For Al4GaAs4P (R3m), we seek the biaxial strain in the (0001) plane giving a density of 3.71 g/cm³, with a tolerance of 0.01 g/cm³, from r2SCAN calculations carried out in the unnamed code. Calculations are available only at -2, -1, 0, +1 and +2 %.

The calculation at 0 %, the starting point, gives 3.77 g/cm³.
The value so far is too high. Since stretching a crystal usually lowers its density, the next run used +2 %, which gave 3.66 g/cm³.
Drawing a straight line through the last two results gives about +1.1 % for the target. At +1 %, the nearest setting available, the result is 3.72 g/cm³.
With this, the search for 3.71 g/cm³ is complete after three runs.